## A search for a target bulk modulus of Si (diamond) by adjusting the share of Si replaced by Ge

At which share of Si replaced by Ge does the bulk modulus of Si (diamond) come to 73 GPa, within 2 GPa? This is answered with calculations using PET-OMat-S in UPET. At settings other than 0, 12.5, 50, 87.5 and 100 %, no runs could be done.

We start at 87.5 %, which gives 58 GPa.
Too low so far, and with only one run the direction is not known. A second run at 100 % gives 56 GPa.
The value moved further from the target, so 50 %, on the opposite side, is tried next and gives 72 GPa.
This meets the target within the tolerance, which ended the search.